**Which of the crystals of three elements has the required maximum zone-centre phonon frequency without LO shift**

This search goes through 11 crystals of three elements one at a time, calculating the maximum zone-centre phonon frequency without LO shift with MACE-MPA-0 in MACE, until one reaches 330.9 cm⁻¹ within 20.0 cm⁻¹.

From earlier calculations, the candidates have the following mean nearest-neighbour distances:

```json
[
  {"candidate": "In3Ag5O4", "structure": "C2/m", "mean nearest-neighbour distance (Å)": 2.16},
  {"candidate": "FeCoB2", "structure": "Imma", "mean nearest-neighbour distance (Å)": 1.95},
  {"candidate": "ScHf2Nb", "structure": "Pmm2", "mean nearest-neighbour distance (Å)": 3.03},
  {"candidate": "La3ScN", "structure": "Pm-3m", "mean nearest-neighbour distance (Å)": 2.80},
  {"candidate": "Ge3Sn3N8", "structure": "P-6", "mean nearest-neighbour distance (Å)": 1.91},
  {"candidate": "AlCuIr", "structure": "Imma", "mean nearest-neighbour distance (Å)": 2.51},
  {"candidate": "Cu4SnAs", "structure": "P4mm", "mean nearest-neighbour distance (Å)": 2.58},
  {"candidate": "Ti3NbN4", "structure": "Pmmm", "mean nearest-neighbour distance (Å)": 2.12},
  {"candidate": "HfTiC", "structure": "R3m", "mean nearest-neighbour distance (Å)": 2.18},
  {"candidate": "MnPtBi", "structure": "P4_2/mmc", "mean nearest-neighbour distance (Å)": 2.79},
  {"candidate": "LiMg2P2", "structure": "I4/mmm", "mean nearest-neighbour distance (Å)": 2.62}
]
```

For crystals of three elements, earlier results show that a larger mean nearest-neighbour distance mostly goes with a lower maximum zone-centre phonon frequency without LO shift. The choice of candidate follows this.

We began with AlCuIr, which gives 410.0 cm⁻¹. The result is above the target, so we moved to LiMg2P2, whose mean nearest-neighbour distance is larger at 2.62 Å. It gives 320.1 cm⁻¹. That identifies the crystal sought, and no further candidates are needed.